Screening crystals of space group Pm by maximum zone-centre phonon frequency without LO shift

Among 11 crystals of space group Pm, one with a maximum zone-centre phonon frequency without LO shift of 531 cm⁻¹ within 30 cm⁻¹ is the goal. We compute the maximum zone-centre phonon frequency without LO shift candidate by candidate with SevenNet-l3i5+D3(BJ) in SevenNet 0.13.0.

The table below lists the mean atomic mass of each candidate, which is already known.

```
candidate	mean atomic mass (u)
Si4GeSnN8	29.7
BiSb3Te2Se4	114.5
LuNbS6	57.5
ZrSi4GeN8	27.7
HfSi4GeN8	34.0
Sn4SeS7	64.9
W3MoTe2Se6	114.7
NaLiH2S2	16.0
TiPtSe2S2	77.5
Hf2PS2Cl	81.3
BaSrTe2O6	57.6
```

The search draws on a trend among crystals of space group Pm: in earlier results, those with a higher mean atomic mass mostly show a lower maximum zone-centre phonon frequency without LO shift.

We begin with ZrSi4GeN8 and obtain 1032 cm⁻¹. The value lies above the target, and LuNbS6, with a higher mean atomic mass of 57.5 u, comes next. The calculation yields 515 cm⁻¹. This crystal is the one the search looks for, so the search ends.